At what pressure does the lattice parameter b of Si2SnC (Pmm2) reach 3.87 Å, within 0.01 Å? Calculations with optB88-vdW in VASP were used to find out. Calculations are available only at the following settings: 0, 2.5, 5 and 10 GPa.

Starting from 0 GPa, the first result is 3.95 Å. The value so far is too high. Since pressure usually shortens the lattice parameters, the next setting to try is 5 GPa, which gives 3.90 Å.

A straight-line estimate through the last two runs lands at about 8.0 GPa. Since 10 GPa is the nearest available setting, that was run next, giving 3.87 Å. That is close enough to the target of 3.87 Å, and the search ends.